Sought is the one among 10 crystals of space group Pmmm whose Young's modulus equals 155 GPa within 7 GPa. Each candidate is calculated in turn with PBE using CP2K 2026.2.

Earlier calculations give the following values of formation energy for the candidates.

| candidate | formation energy (eV/atom) |
|---|---|
| TaNbMo2 | -0.09 |
| Cs2Pb2I3Br3 | -1.29 |
| CsKPdBr4 | -1.31 |
| ZrTaSi2 | -0.37 |
| CsGeI2Cl | -1.09 |
| VMoSi2 | -0.17 |
| TiVSi2 | -0.42 |
| Cs2Ge2I3Br3 | -1.09 |
| Ti3NbSi2Ge2 | -0.44 |
| ZrTaGe2 | -0.29 |

Guiding the choice is a trend seen in earlier results for crystals of space group Pmmm: a higher formation energy mostly goes with a higher Young's modulus.

For TaNbMo2, the first candidate, the result is 201 GPa. Since the result is too high, the next candidate has a lower formation energy. ZrTaSi2, with -0.37 eV/atom, gives 175 GPa. Too high. Moving to a lower formation energy, the next choice is Ti3NbSi2Ge2 (-0.44 eV/atom), which yields 135 GPa. Too low. Moving to a higher formation energy, the next choice is TiVSi2 (-0.42 eV/atom), which yields 151 GPa. With this crystal found, the search is complete after four runs.